Calculations with SevenNet-l3i5 in SevenNet are made for one candidate after another, to find which of 11 crystals that contain nitrogen has an elastic constant C11 of 206.45 GPa within 10.00 GPa.

The volume per atom of every candidate is known from previous calculations and is tabulated as follows.

| candidate | volume per atom (Å³) |
|---|---|
| Pt2NCl (P4_2) | 21.61 |
| Zr2Hf2C3N (R-3m) | 12.71 |
| YSc2N3 (I4/mmm) | 12.73 |
| CdSiN2 (P3m1) | 12.34 |
| TaNbN (P3m1) | 13.75 |
| Ti2Ta3NbN6 (P-6m2) | 10.51 |
| HfMo2N3 (P-3m1) | 10.92 |
| GaIn3N4 (P3m1) | 15.01 |
| TaW2N3 (P-6m2) | 10.37 |
| Y2GaN3 (P3m1) | 16.27 |
| TiNb2CN2 (P3m1) | 10.70 |

The choice is guided by earlier results for crystals that contain nitrogen: in these, a larger volume per atom mostly accompanies a lower elastic constant C11. For the first candidate, Y2GaN3, the elastic constant C11 is found to be 158.59 GPa. Since the result is too low, TaNbN is chosen next for its smaller volume per atom of 13.75 Å³. The result is 374.91 GPa. Drawing a straight line through the two latest results gives a volume per atom of about 15.71 Å³. GaIn3N4, with 15.01 Å³, is closest among those left and yields 208.55 GPa. This lies within the tolerance of the target, and the crystal is the one looked for. The search ends after three runs.